To locate the share of Se replaced by S at which NbSe2Br2 (C2/m) attains a band gap of 0.892 eV within 0.040 eV, we performed SCAN calculations in VASP at several settings. Before these calculations, the crystal structures had been relaxed with PBE+D3(BJ). Runs are available at 0, 25, 50, 75 and 100 % and at no other setting.

Starting at 100 %, we obtain 1.582 eV. The extreme setting used in the first run produced a value that was too high, which leaves only one side of the range open. The run with 75 % follows and gives 1.359 eV. Fitting a straight line to the last two results suggests a setting of about 23 %. The run at 25 %, which is closest to this estimate, gives 1.046 eV. Drawing a straight line through the two most recent results, we estimate that the target is reached near 0 %. We therefore run at 0 %, the closest available setting, and obtain 0.869 eV. That is close enough to the target, so the search stops at this point, having taken four runs.